# La (fcc): reaching a target density by varying the share of La replaced by Li

Question: at which share of La replaced by Li does the density of La (fcc) reach 2.48 g/cm³, within 0.30 g/cm³? Calculations with AM05 in SIESTA answer it. Runs are available only at 0, 25, 75 and 100 %.

First run: 25 %, giving 5.47 g/cm³. The value is above the target. With one run the direction is not known, so the second run is at 0 %. Result: 6.57 g/cm³. The last two runs, joined by a straight line, point to about 93 %. The closest available setting is 100 %, which gives 0.57 g/cm³. A straight line through the last two runs reaches the target at about 68 %. The nearest setting available is 75 %. It gives 2.48 g/cm³. This is within the tolerance. The search ends.

The runs above are collected in the following table, oldest first.

| share replaced (%) | density (g/cm³) |
|---|---|
| 25 | 5.47 |
| 0 | 6.57 |
| 100 | 0.57 |
| 75 | 2.48 |